Here we search for the biaxial strain in the (111) plane that brings the Fermi velocity of ReO3 (ReO3 type) to 8.61 ×10⁵ m/s within 0.01 ×10⁵ m/s, using PBEsol in VASP 6.6.1. Only -3, -2, -1 and 0 % can be chosen as settings for a run.

We start at −1 % and obtain 8.68 ×10⁵ m/s.

The value is above the target, but one run does not show the direction. So we try 0 %, which gives 8.62 ×10⁵ m/s.

Since this lies within the tolerance, we stop here.